The question is which biaxial strain in the (0001) plane gives AlGa2N3 (P3m1) a mean nearest-neighbour distance of 1.943 Å, allowing 0.002 Å. It is settled by PET-OMat-S calculations in UPET 0.3.1. Runs exist for -2, -1, 0, +1 and +2 % only.

Starting at 0 % yields 1.933 Å. So far the result is too low, and stretching a crystal usually moves its atoms apart. The search therefore moves to +2 %, which gives 1.952 Å.

Drawing a straight line through the two latest results puts the target near +1.1 %. At +1 %, the nearest setting, the result is 1.943 Å. The search is complete after three runs, since the result lies within the tolerance.